Shear strain between [11-20] and [1-100] and the mean nearest-neighbour distance of Ga3SbAs2 (P3m1)

For Ga3SbAs2 (P3m1), the question was at which shear strain between [11-20] and [1-100] its mean nearest-neighbour distance would equal 2.519 Å, within 0.001 Å. It was answered with PBE calculations run in GPAW 26.7.0. The calculations could be set up only at the following settings: 0, +2.25, +4.5 and +6.75 %.

The first calculation was done at 0 % and gave 2.525 Å. Because the first run had already used an extreme setting and its value was too high, the search could only move in one direction. The next run used +2.25 %, which gave 2.523 Å. A linear estimate from the last two runs put the target at about +6.8 %, so the next run was at +6.75 %, the closest setting available. It gave 2.516 Å. From the last two runs, a linear estimate placed the target near +4.8 %. The closest setting that could be used was +4.5 %, where the value was 2.519 Å. Since this lay within the tolerance, the search was complete.